Target: a density of 4.9 g/cm³, within 0.2 g/cm³, among 12 crystals that contain phosphorus. Each candidate is calculated in turn using PBE in VASP.

Each candidate's mean atomic mass is known in advance:

| candidate | structure | mean atomic mass (u) |
|---|---|---|
| FeIrP | Amm2 | 93.01 |
| Al2Ga2AsP2N | Cm | 43.04 |
| Na6BiP | P-6m2 | 47.24 |
| GaInP2 | P-4m2 | 61.62 |
| AuP2I | Pmma | 96.45 |
| K6SbPTe8 | Amm2 | 88.01 |
| AlInP2 | P3m1 | 50.94 |
| AlGaBiP | P1 | 84.16 |
| Bi4P3Cl3 | Cm | 103.52 |
| Cu6AsPS8 | Pm | 46.48 |
| Zr5Bi3P | P6_3/mcm | 123.78 |
| Al5GaSbP5 | Cm | 40.11 |

Earlier results suggest that, within crystals that contain phosphorus, the density is mostly higher where the mean atomic mass is higher. This informs the next choice.

A first calculation, for Al5GaSbP5, gives 3.0 g/cm³. The last result is too low, so a crystal with a higher mean atomic mass comes next: GaInP2, at 61.62 u. It gives 4.3 g/cm³. Too low, so the search moves to a higher mean atomic mass and takes AlGaBiP, with 84.16 u. The result is 5.3 g/cm³. Search closed without a match. On the results so far and the rule guiding the search, the wanted crystal should have a mean atomic mass between 61.62 u and 84.16 u, but none of the untried candidates falls within that range. The nearest result was that of AlGaBiP, at 5.3 g/cm³.